This section determines the biaxial strain in the (110) plane at which CdTe (zinc blende) attains a volume per atom of 36.5 Å³, within 0.1 Å³, using TPSS calculations carried out in VASP. Calculations are available at -1, -0.5, 0, +0.5 and +1 % and at no other settings.

The first run, at 0 %, gives 36.1 Å³. The value so far is too low. Since stretching a crystal usually gives it more volume, the next setting is +0.5 %, which gives 36.3 Å³. The linear estimate from the last two runs is about +1.00 %, and the nearest available setting, +1 %, yields 36.5 Å³. Since this falls within the tolerance, the search is complete.